A crystal with a target formation energy among crystals that contain silicon

Here 13 crystals that contain silicon are screened for a formation energy of −2.005 eV/atom, within 0.100 eV/atom. The formation energy of each candidate is computed separately with MACE-MPA-0 in MACE.

The table below lists the mean nearest-neighbour distance for each candidate. The values come from earlier calculations.

```json
[
  {"candidate": "ScSiO", "structure": "R-3m", "mean nearest-neighbour distance (Å)": 2.2033},
  {"candidate": "PdIr3Si8", "structure": "Cmmm", "mean nearest-neighbour distance (Å)": 2.4798},
  {"candidate": "TiSi3O8", "structure": "P-4", "mean nearest-neighbour distance (Å)": 1.6454},
  {"candidate": "ZrSi2N4", "structure": "P2_1/m", "mean nearest-neighbour distance (Å)": 1.7911},
  {"candidate": "SiCO4", "structure": "P-3m1", "mean nearest-neighbour distance (Å)": 1.4561},
  {"candidate": "La2Fe3Ru3Si4", "structure": "P2/m", "mean nearest-neighbour distance (Å)": 2.5217},
  {"candidate": "ZrW3Si4Ge", "structure": "Cm", "mean nearest-neighbour distance (Å)": 2.6006},
  {"candidate": "TiVSi2", "structure": "Pmm2", "mean nearest-neighbour distance (Å)": 2.5468},
  {"candidate": "Cd3SiO", "structure": "Imma", "mean nearest-neighbour distance (Å)": 2.4264},
  {"candidate": "ZrHfSiGe", "structure": "Pmmm", "mean nearest-neighbour distance (Å)": 2.7348},
  {"candidate": "Lu2Si3O9", "structure": "P6_3/mcm", "mean nearest-neighbour distance (Å)": 1.7248},
  {"candidate": "Zr2TiSiO8", "structure": "Cmm2", "mean nearest-neighbour distance (Å)": 1.9109},
  {"candidate": "Rb4SiO4", "structure": "P-1", "mean nearest-neighbour distance (Å)": 2.1599}
]
```

Earlier results for crystals that contain silicon show that those with a larger mean nearest-neighbour distance mostly have a higher formation energy. This guides the choice of candidates.

Beginning with PdIr3Si8, the calculated formation energy is −0.433 eV/atom. The result is above the target. The next candidate, Zr2TiSiO8, has a smaller mean nearest-neighbour distance of 1.9109 Å and gives −3.140 eV/atom. A straight line through the last two results puts the target at a mean nearest-neighbour distance of about 2.1494 Å. Of the crystals left, Rb4SiO4 comes nearest (2.1599 Å) and gives −2.065 eV/atom. This crystal is therefore the one that was sought.